At what pressure does MgBe2N2 (P-3m1) reach a volume per atom of 7.38 Å³, to within 0.01 Å³? To find out, we run PET-MAD-S 1.6 calculations in UPET at several settings. The set of settings that can be run is fixed to 0, 1.5, 3 and 4.5 GPa.

The first run, at 0 GPa, gives 7.56 Å³. We know that pressure lowers the volume per atom. With the current value too high, the workflow steps to 1.5 GPa and obtains 7.50 Å³.

Drawing a straight line through the last two points puts the target near 4.5 GPa. We run at 4.5 GPa, the closest setting we can use, and get 7.38 Å³. The result falls within the tolerance, which completes the search.